The task is to find, among 15 crystals of three elements, one whose longitudinal speed of sound is 7.2 km/s to within 0.2 km/s. Each candidate is calculated in turn with PBEsol in the unnamed plane-wave code.

The following table gives the mean nearest-neighbour distance for each candidate, as obtained in earlier calculations.

| candidate | structure | mean nearest-neighbour distance (Å) |
|---|---|---|
| YInCu2 | Heusler | 2.831 |
| InAuTe2 | R3m | 2.746 |
| SiCN2 | Pmn2_1 | 1.531 |
| Zr4Si7Ge | Cm | 2.576 |
| SrB2C2 | I4/mcm | 1.802 |
| W3SnO8 | Immm | 1.994 |
| ZrSF2 | P4/mmm | 2.167 |
| BeCd4Se5 | I-4 | 2.431 |
| HfTaMo4 | Cmmm | 2.728 |
| WMo3N4 | P2/m | 2.156 |
| Hf2GaC | R-3m | 2.415 |
| GaInS3 | R32 | 2.475 |
| AlInO3 | R32 | 1.973 |
| ZrZnO3 | R-3 | 2.035 |
| TiTaW2 | P4mm | 2.732 |

Among crystals of three elements, a larger mean nearest-neighbour distance has mostly gone with a lower longitudinal speed of sound in earlier results. This tells us where to look first.

The first candidate is YInCu2, and its longitudinal speed of sound comes out as 4.4 km/s.

That is too low, so we turn to a crystal with a smaller mean nearest-neighbour distance: Hf2GaC, with 2.415 Å. It gives 4.9 km/s.

The result is below the target, so the next candidate should have a smaller mean nearest-neighbour distance. We take AlInO3, whose mean nearest-neighbour distance is 1.973 Å, and get 7.3 km/s.

That is within the tolerance, so this crystal is the one we wanted.